This record asks which of 8 point defects in crystals that contain selenium has a change in volume per atom of -0.853 %, to within 0.200 %. The change in volume per atom is calculated for one candidate at a time with PBE in VASP 6.6.1.

For each candidate, the distance to the site's neighbours is already known from earlier calculations and is given here.

```
candidate,crystal structure,defect,mean distance to neighbours (Å)
In2SeS2,C2,25% Br,3.1651
Hg2TeSe,R3m,"Ag-doped, cell of 28 atoms",2.7154
Cd4Te2SeS,R3m,"As-doped, cell of 32 atoms",2.6112
Bi2SeO2,I4/mmm,"Sn-doped, cell of 25 atoms",2.2457
GeSnSe4,I-4,"Ga-doped, cell of 30 atoms",2.4511
BaCd2SeC,P3m1,"I-doped, −1% biaxial strain in the (0001) plane, cell of 30 atoms",3.2484
Mg2Hg2SeS3,P3m1,25% Al,2.4273
SnSe2,I4_1/amd,"Bi-doped, cell of 24 atoms",2.9071
```

For point defects in crystals that contain selenium, earlier results link a larger distance to the site's neighbours to a larger change in volume per atom in most cases, so candidates were chosen with this in mind. The search begins with I-doped BaCd2SeC, whose change in volume per atom comes out at 2.487 %. With the result too high, the next choice is Bi-doped SnSe2, which has a smaller distance to the site's neighbours (2.9071 Å). The calculation gives 1.302 %. On a linear estimate the target corresponds to a distance to the site's neighbours of about 2.2864 Å. Among those left, Sn-doped Bi2SeO2 lies closest with 2.2457 Å. Its result is -0.898 %. The search ends with this crystal, whose result is within the tolerance.